### Matching a chosen density of states near the Fermi level within crystals that contain ruthenium

This search goes through 10 crystals that contain ruthenium one at a time, calculating the density of states near the Fermi level with PBE in VASP, until one reaches 0.767 states/eV per atom within 0.040 states/eV per atom. Before these calculations, all structures were relaxed with PBEsol.

Each candidate's mean atomic mass is already on hand and is given in the table below.

| candidate | mean atomic mass (u) |
|---|---|
| YRu2P2 (I4/mmm) | 71 |
| Sr2ZrRuO6 (C2/m) | 46 |
| ZnRu2Si (P4/mmm) | 74 |
| Ni3RuSi4 (Pm) | 49 |
| Sr2RuS2O2 (I4/mmm) | 53 |
| TiRuS4 (Cmmm) | 46 |
| Ru4Mo3 (R-3m) | 99 |
| Al4CuRu (P4/mmm) | 45 |
| Fe2RuPb (Heusler) | 105 |
| ZrRu (CsCl type) | 96 |

The choice is steered by earlier results for crystals that contain ruthenium, in which mean atomic mass and density of states near the Fermi level mostly rise together, a higher mean atomic mass going with a higher density of states near the Fermi level.

The calculation for Sr2ZrRuO6, the first candidate, gives 0.260 states/eV per atom.

As the result is below the target, the next candidate should have a higher mean atomic mass. ZnRu2Si, at 74 u, comes out at 0.881 states/eV per atom.

A straight line through the last two results puts the target at a mean atomic mass of about 69 u. Of those left, YRu2P2 (71 u) is nearest, and it gives 0.367 states/eV per atom.

Stopping here. The target was 0.767 states/eV per atom, and the results together with the guiding rule put the mean atomic mass between 71 u and 74 u. No candidate still to be tried falls within that window. The nearest we got was ZnRu2Si's value of 0.881 states/eV per atom.